At which strain along [100] under uniaxial stress does the volume per atom of KHF2 (I4/mcm) reach 12.089 Å³, within 0.006 Å³? I answered this with LDA calculations in Quantum ESPRESSO. The only settings available for runs are -0.75, 0, +0.75 and +1.5 %.

The first run, at -0.75 %, gives 12.040 Å³. The result so far is too low. Since stretching a crystal usually gives it more volume, I moved to 0 %, which gives 12.070 Å³. The linear estimate from the last two points is about +0.47 %. I ran the closest available setting, +0.75 %, and got 12.100 Å³. The two neighbouring settings 0 % and +0.75 % enclose the target of 12.089 Å³, but both results miss it by more than the tolerance. The best I have is +0.75 %, which gives 12.100 Å³. By linear interpolation, the target would sit at about +0.48 %.